Using PBE in Quantum ESPRESSO 7.5, I calculated the volume per atom for one candidate at a time, to find which of 9 crystals that contain titanium reaches 11.01 Å³ within 0.20 Å³.

The table below lists the mean atomic mass of each candidate, which was known beforehand:

| candidate | mean atomic mass (u) |
|---|---|
| TiAu4 (I4/m) | 167 |
| SrTiSnPbO6 (R3m) | 56 |
| ScTi2AuO6 (I-42m) | 43 |
| ZrTiS4 (P-4m2) | 45 |
| TiCo2Ag (P-6m2) | 68 |
| ZrHfTi2O8 (P1) | 41 |
| TiPdPt2Si4 (Pm) | 82 |
| Ti3Nb2N5 (R-3m) | 40 |
| TiPdSi2 (Pmc2_1) | 53 |

Earlier results for crystals that contain titanium show that those with a higher mean atomic mass mostly have a larger volume per atom. I used this to guide the choice of candidates. For TiPdPt2Si4, the first candidate, the result was 15.41 Å³. To bring the value down, the next crystal needed a lower mean atomic mass. I took Ti3Nb2N5, with 40 u, and the result was 10.07 Å³. A straight line through the last two results puts the target at a mean atomic mass of about 47 u. Of the candidates left, ZrTiS4 comes nearest, at 45 u, and it gave 19.59 Å³. That is too high, so I took a crystal with a lower mean atomic mass next: ZrHfTi2O8, with a mean atomic mass of 41 u. It gave 11.14 Å³. This crystal is therefore the one sought, found after four runs.